This entry searches 9 crystals of space group P2/m that contain silicon for a formation energy of -0.1744 eV/atom within 0.0300 eV/atom, calculating one candidate at a time by PBE in VASP.

The volume per atom of each candidate is known from earlier calculations and is listed below.

```
candidate   volume per atom (Å³)
HfSi2GeO8                    9.6
Hf4Si3Ge                    18.0
CoIr2RuSi8                  14.8
Si5Pb                       23.1
TiNi2WSi4                   13.4
Ti4Si3Ge                    15.1
Si5Ge                       20.9
SiGeSn2                     29.1
Zr4Si3Ge                    18.6
```

I choose candidates with the help of earlier results for crystals of space group P2/m that contain silicon: in these, the volume per atom and the formation energy mostly rise together, so a larger volume per atom points to a higher formation energy.

Si5Pb comes first and gives 0.2059 eV/atom.

The value exceeds the target. Next comes Si5Ge, with a smaller volume per atom of 20.9 Å³, and it gives 0.0086 eV/atom.

On a straight line through the last two results the target lies at a volume per atom of about 18.9 Å³, so I go to Zr4Si3Ge, which comes nearest among the rest at 18.6 Å³. It yields -0.5797 eV/atom.

After three runs, I have not found a suitable crystal. The results and the search rule place the volume per atom of the wanted crystal between 18.6 Å³ and 20.9 Å³, and no candidate left untried lies in that interval. The nearest value I obtained was 0.0086 eV/atom, for Si5Ge.